Using PBE in GPAW 26.7.0, the change in volume per atom of 10 point defects in crystals that contain nitrogen is calculated one at a time until one comes to 1.69 %, within 0.20 %. We already have the distance to the site's neighbours of each candidate from earlier calculations. I have listed them here:

<table>
<tr><th>candidate</th><th>crystal structure</th><th>defect</th><th>mean distance to neighbours (Å)</th></tr>
<tr><td>Zr6CN3</td><td>R3</td><td>S-doped, cell of 30 atoms</td><td>2.47</td></tr>
<tr><td>Ge2N2O</td><td>Cmc2_1</td><td>16.7% H</td><td>1.77</td></tr>
<tr><td>Hf3CN2</td><td>P-3m1</td><td>16.7% Pb</td><td>2.89</td></tr>
<tr><td>HfTiN2</td><td>P-3m1</td><td>25% C</td><td>2.25</td></tr>
<tr><td>Si3Ge3N8</td><td>Imm2</td><td>O-doped, cell of 28 atoms</td><td>2.04</td></tr>
<tr><td>Al3PN2</td><td>P3m1</td><td>8.33% Cd</td><td>2.17</td></tr>
<tr><td>NbVCN</td><td>R3m</td><td>25% Sb</td><td>2.22</td></tr>
<tr><td>ZrTiN2</td><td>R-3m</td><td>Hf-doped, cell of 28 atoms</td><td>2.21</td></tr>
<tr><td>TaMoN2</td><td>P3m1</td><td>25% C</td><td>2.21</td></tr>
<tr><td>TaNbCN</td><td>P3m1</td><td>25% H</td><td>2.30</td></tr>
</table>

In earlier results for point defects in crystals that contain nitrogen, the ones with a larger distance to the site's neighbours were mostly also the ones with a larger change in volume per atom, and that guided the order of the search.

The first calculation, for HfTiN2 with 25% C, gave 2.41 %. The result lies above the target. The next candidate was Hf-doped ZrTiN2, with a smaller distance to the site's neighbours of 2.21 Å, and it gave 1.65 %. Since that is close enough to 1.69 %, this crystal is the one the search was meant to find, and the search ends after two runs.